Surface energy of TiMoN2 (P-6m2) as a function of thickness of a film with (11-20) faces

For TiMoN2 (P-6m2), the thickness of a film with (11-20) faces is sought at which the surface energy equals 2.951 J/m² to within 0.004 J/m². Each run uses PBEsol in Quantum ESPRESSO. The available settings are limited to 4.3, 5.7, 7.1 and 8.5 Å.

A first calculation at 4.3 Å gives 3.002 J/m². With the extreme setting already giving too high a value, only settings in one direction are left to test. Next is 7.1 Å, with a result of 2.950 J/m². The result lies within the tolerance, so the search stops here.